Finding the biaxial strain in the (001) plane at which HfSnS4 (Cmmm) reaches a given volume per atom

HfSnS4 (Cmmm): which biaxial strain in the (001) plane gives a volume per atom of 22.19 Å³, to within 0.03 Å³? Calculations with r2SCAN in VASP 6.6.1 should answer this. Only -2.4, -1.6, -0.8 and 0 % can be run, and nothing else is available.

First run at 0 %: 22.82 Å³. The result is too high, and stretching a crystal usually gives it more volume. Moved to −1.6 % accordingly, which gives 22.40 Å³. A straight line through the last two runs reaches the target at about −2.40 %. Nearest available setting is −2.4 %, which gives 22.20 Å³. That meets the target of 22.19 Å³ within tolerance. No further runs needed.